The task is to find, among 12 crystals of three elements, a crystal whose Young's modulus is 302 GPa within 8 GPa. Each candidate is calculated in turn with SevenNet-l3i5, using SevenNet 0.13.0.

Earlier calculations give the mean nearest-neighbour distance of each candidate:

```
candidate,structure,mean nearest-neighbour distance (Å)
CoPtGe2,Pmc2_1,2.391
Co2Rh3Ru,C2/m,2.589
SnSiO4,P-42_1m,1.845
Cr3NiBi4,P-3m1,2.827
MgZnO2,Pmc2_1,1.992
Mg3Cu2O5,I4/mmm,2.114
TaFeSb,half-Heusler,2.579
ZrRh3B2,P6/mmm,2.315
Ir8Si7Ge,R3,2.505
YAl3N4,Cmmm,2.085
Mg5TeS4,I4/m,2.542
Si4SnC5,I-4,1.926
```

Earlier results hold a useful trend for crystals of three elements. Their Young's moduli mostly fall as their mean nearest-neighbour distances rise, so a larger mean nearest-neighbour distance points to a lower Young's modulus, and this guides the choice. We start with MgZnO2 and obtain 112 GPa. Too low, so we move to a smaller mean nearest-neighbour distance. For SnSiO4, with 1.845 Å, the result is 306 GPa. That meets the tolerance. The search ends here after two runs.